On the biaxial strain in the (010) plane required for a specified strain normal to the plane in GeSnO4 (Cmmm)

The question considered here is which biaxial strain in the (010) plane brings the strain normal to the plane of GeSnO4 (Cmmm) to 0.62 %, to within 0.10 %. It is answered by calculations in the chgnet package with CHGNet 0.3.0. Runs were possible at -3, -1.5, +1.5 and +3 % only, and the discussion below is confined to these settings.

At +3 %, the initial calculation yields a value of -1.05 %. At -1.5 %, the calculation gives 0.63 %. This setting was selected because the preceding value was too low and because a crystal that is stretched in a plane usually gets thinner across it. This lies within the tolerance, and the search therefore ends after two runs. By interpolation between the results, the setting for exactly 0.62 % is estimated at about -1.47 %.